Calculations with MACE-MPA-0 in MACE are used to find which of 10 crystals of space group Cmmm that contain oxygen reaches a Young's modulus of 304.0 GPa, within 7.0 GPa. We go through the candidates one by one. Before we begin, it helps to see what is known. Earlier calculations give the following volumes per atom for the candidates.

\begin{tabular}{lr}
\hline
candidate & volume per atom (Å³) \\
\hline
CrSiO4 & 9.0 \\
LaWO4 & 15.0 \\
Ca3ZnO4 & 13.1 \\
BaSrLi8B4O12 & 11.5 \\
PtRuO4 & 11.1 \\
TaNbO4 & 12.1 \\
Ba4TiRuO8 & 15.9 \\
Ta2NbRuO8 & 11.8 \\
SiGeO4 & 8.9 \\
NaLaHf2O6 & 13.5 \\
\hline
\end{tabular}

For crystals of space group Cmmm that contain oxygen, earlier results suggest a pattern. Where the volume per atom is larger, the Young's modulus is mostly lower. We let this guide the search.

The first candidate is LaWO4, which gives 132.5 GPa.

We are below the target, so the next crystal should have a smaller volume per atom. PtRuO4 fits, with 11.1 Å³, and gives 164.8 GPa.

The result falls short of the target. So we look for a smaller volume per atom and take SiGeO4, with 8.9 Å³. Its result is 408.4 GPa.

A straight line through the last two results puts the target at a volume per atom of about 9.8 Å³. Of the crystals left, CrSiO4 comes nearest, with 9.0 Å³. It gives 304.5 GPa.

That is close enough to 304.0 GPa, and the search ends with this crystal.